This section searches 12 crystals of four elements for an effective hole mass of 0.602 mₑ, with a tolerance of 0.040 mₑ. The calculations use rev-vdW-DF2 in CP2K 2026.2 and proceed candidate by candidate. A separate relaxation with PBE+D3(BJ) supplied the crystal structures.

The table below lists the band gap of each candidate, as known from earlier calculations.

```
candidate          band gap (eV)
W2MoSeS5 (Cm)               0.79
HfPt2SnS8 (C2/m)            0.54
W2Mo2SeS7 (Cm)              0.77
W3MoTe4Se4 (Pmm2)           0.70
Cu2WSe2S2 (Fmm2)            1.18
ZrHf2Se4S2 (Cm)             0.37
W2MoSe2S4 (Cm)              0.79
HfSn3SeS7 (P3m1)            0.62
WMoTeSe3 (Pmn2_1)           0.67
Lu2PBrCl2 (P2/m)            1.72
NbReMo2S8 (Pm)              0.42
ZrHfSi2O8 (Amm2)            2.78
```

For crystals of four elements, previous results link the two properties. A larger band gap usually comes with a larger effective hole mass. This guides the choice.

Starting with Cu2WSe2S2, we obtain 0.682 mₑ. Too high a result points to a crystal with a smaller band gap. The choice is W2MoSeS5, with 0.79 eV. It yields 0.656 mₑ. The next candidate, W3MoTe4Se4, has a smaller band gap of 0.70 eV, since the last result was too high. It gives 1.081 mₑ. For W3MoTe4Se4, the value moved the wrong way. So the band gap does not decide the matter alone. The search proceeds. The next candidate, ZrHf2Se4S2, has a smaller band gap of 0.37 eV, since the last result was too high. It gives 0.329 mₑ. The straight line through the previous two results points to a band gap of about 0.49 eV. The nearest candidate left is HfPt2SnS8, whose band gap is 0.54 eV. The result is 0.612 mₑ. The tolerance is satisfied. The search ends with this crystal.